The biaxial strain in the (001) plane giving a birefringence of -0.0300 ± 0.0010 for K2MgH4 (I4/mmm) is sought. Runs are made with PBEsol in VASP. Only the settings 0, +1.2, +2.4 and +3.6 % are available for calculation.

A first run at +2.4 % gives -0.0472. This is too low. The direction is not known from one run, so a second run is made at +3.6 %. It gives -0.0546.

A straight line through the last two runs reaches the target at about −0.4 %. The nearest available setting, 0 %, gives -0.0307. This meets the target of -0.0300 within the tolerance. No further runs were made.